The question addressed was at what strain along [0001] under uniaxial stress the mean nearest-neighbour distance of YCuO2 (P6_3/mmc) would be 1.903 Å, with a tolerance of 0.001 Å. It was answered by a series of PBEsol+U calculations in VASP. No settings other than -1.6, -0.8, 0, +0.8 and +1.6 % could be used for the runs.

The first run, at 0 %, gave 1.909 Å.

The current value was too high, and because stretching a crystal usually moves its atoms apart, the search turned to the side this implied. At -1.6 % the result was 1.897 Å.

A linear estimate put the target at approximately -0.80 %. The closest setting that could be used was -0.8 %, where the result was 1.903 Å.

This value satisfied the tolerance set for the target, and the search finished after three runs in total.